## Selection of a crystal from crystals of space group P-4m2 by its density

Which of 12 crystals of space group P-4m2 has a density of 5.79 g/cm³, within 0.20 g/cm³? The density is calculated for one candidate at a time, with optB86b-vdW in VASP. For all candidates, the mean atomic mass is known beforehand. The values are listed below.

| candidate | mean atomic mass (u) |
|---|---|
| ZrGeO4 | 37.98 |
| GaAgTe2 | 108.20 |
| ZrTiO4 | 33.85 |
| ZrNbO4 | 41.35 |
| ZrHfSe4 | 97.60 |
| Al2AsP | 39.96 |
| GaInBi2 | 150.63 |
| MgGeP2 | 39.72 |
| B2AsN | 27.64 |
| Ge2SnPb | 117.79 |
| ZnGeP2 | 49.99 |
| CdGeP2 | 61.75 |

The choice was guided by earlier results for crystals of space group P-4m2, in which the density is mostly higher where the mean atomic mass is higher. First, MgGeP2 is calculated, giving a density of 2.95 g/cm³. Since the value is too low, a candidate with a higher mean atomic mass is chosen. Ge2SnPb (117.79 u) gives 6.25 g/cm³. A straight line through the last two results puts the target at a mean atomic mass of about 106.91 u. Of the remaining candidates, GaAgTe2 comes closest with 108.20 u, and it gives 5.84 g/cm³. The target 5.79 g/cm³ is thereby met, so this crystal was taken as the one looked for.